Objective: find the thickness of a film with (111) faces at which the density of states near the Fermi level of Ni3Ge (Cu3Au type) reaches 1.427 states/eV per atom, within 0.020 states/eV per atom. Method: LDA calculations in CP2K. Only the settings 4.1, 6.1, 8.1 and 10.2 Å can be run.

The first run, at 8.1 Å, gives 1.219 states/eV per atom.

Since the result falls short of the target and a single point gives no direction, a probe at 4.1 Å follows. It returns 1.419 states/eV per atom. This is within tolerance of the target, and the search ends.